Debye temperature across crystals that contain nickel and the search for a target value

Using PBEsol in VASP, the Debye temperature of 16 crystals that contain nickel is calculated one at a time until one comes to 401 K, within 10 K. Earlier calculations give the volume per atom for every candidate, as follows:

| candidate | volume per atom (Å³) |
|---|---|
| Rb2NiO2 (I4/mmm) | 22.096 |
| Ni2AsP (P-6m2) | 13.005 |
| NiPtSi2 (Pmn2_1) | 13.447 |
| AlNi (WC type) | 12.186 |
| NiS (rock salt) | 12.608 |
| GdNiBi (half-Heusler) | 22.128 |
| Ni3Sn (Cu3Au type) | 12.441 |
| Mg2Ni3N (R-3m) | 11.395 |
| NiGe (CsCl type) | 12.578 |
| Ni4CuAgSn2 (P4/mmm) | 13.475 |
| NiRu3 (P-6m2) | 12.738 |
| Al4Ni3Ru (Im-3m) | 12.136 |
| Ni6Cu2C (Fm-3m) | 10.173 |
| Ni4Mo (I4/m) | 11.224 |
| Al4Ni3Os (Im-3m) | 12.260 |
| LuNi2Sn (Heusler) | 15.713 |

Earlier results for crystals that contain nickel show that those with a larger volume per atom mostly have a lower Debye temperature, so I used that to guide the choice.

The first candidate was Rb2NiO2, with a Debye temperature of 215 K. Too low, so the search moved to a smaller volume per atom. The next candidate, LuNi2Sn with 15.713 Å³, gave 280 K. The value is too low, so the next choice was Al4Ni3Ru, whose volume per atom is smaller at 12.136 Å³. It came out at 505 K. From the two latest results, a straight line suggests a volume per atom of roughly 13.789 Å³. Among the remaining candidates, Ni4CuAgSn2 is closest with 13.475 Å³. Its result was 279 K. Drawing a straight line through the last two results, the target should lie near a volume per atom of 12.752 Å³. The closest remaining candidate is NiRu3 (12.738 Å³), which gave 525 K. The linear estimate from the last two results is a volume per atom of about 13.109 Å³. The remaining candidate nearest to that is Ni2AsP, at 13.005 Å³, and it gave 401 K. That matches the target of 401 K within the tolerance, so this is the crystal I was looking for. It took six runs to find it.